Picking from crystals of three elements a crystal with the right minimum direct gap

Among 10 crystals of three elements, the aim was to find one whose minimum direct gap is 0.927 eV, give or take 0.050 eV. Each candidate was calculated in turn with r2SCAN+D4, using VASP. I should mention that the crystal structures were relaxed beforehand with PBE+D3(BJ), not with the method used here.

We already have the mean atomic mass for all of them, as listed here.

```
candidate  structure  mean atomic mass (u)
GaIn3Te4        P3m1                 115.6
In2SeS         P-3m1                  85.2
AgSO3         P2_1/m                  37.6
Sb2TeSe2        R-3m                 105.8
MgIn2Se4        R-3m                  81.4
Ga2TeSe         P3m1                  86.5
AuTeI         P2_1/c                 150.5
AlInSe3           Cm                  75.7
Ga2TeSe        P-3m1                  86.5
GaIn3S4         P3m1                  67.8
```

I chose candidates with one trend in mind: in earlier results for crystals of three elements, those with a higher mean atomic mass tend to have a smaller minimum direct gap.

The search began with Sb2TeSe2, giving 0.312 eV.

Being below the target, this pointed towards a lower mean atomic mass, so I took GaIn3S4 next, with a mean atomic mass of 67.8 u, and got 1.259 eV.

Drawing a straight line through the two latest results gives about 81.1 u for the mean atomic mass. MgIn2Se4, at 81.4 u, is the nearest of the remaining crystals, and its result was 0.878 eV.

So this is the crystal in question, and the search ended after three runs.